We calculate the minimum direct gap of SiO2 (rutile) with PBEsol in VASP 6.6.1 at several values of the biaxial strain in the (100) plane until it equals 5.54 eV within 0.02 eV. Runs are possible only at -1, -0.5, 0, +0.5 and +1 %.

First, at 0 %, the result is 5.32 eV.

Too low, and one run shows no direction, so a second run follows at +0.5 %: 5.21 eV.

A linear estimate puts the target at about -1.00 %, so -1 % is next and gives 5.55 eV.

This is within the tolerance of the target, so the search ends.

Here are the runs in the order they were carried out.

| strain (%) | minimum direct gap (eV) |
|---|---|
| 0 | 5.32 |
| 0.5 | 5.21 |
| -1 | 5.55 |